Target in-plane stress for ReWSnSe6 (Cm): search over biaxial strain in the (001) plane

For ReWSnSe6 (Cm), the biaxial strain in the (001) plane giving an in-plane stress of -1.14 GPa within 0.20 GPa is located by calculations with PBE+D3(BJ) in VASP. Runs can be performed at -2, -1, +1 and +2 %, and at no other setting.

At -2 %, the first run yields -2.69 GPa.

It is known that more stretching needs more tensile stress. As the value was too low, the search moved to -1 %, and the result was -1.26 GPa.

The deviation from the target is within the tolerance. The search therefore ends.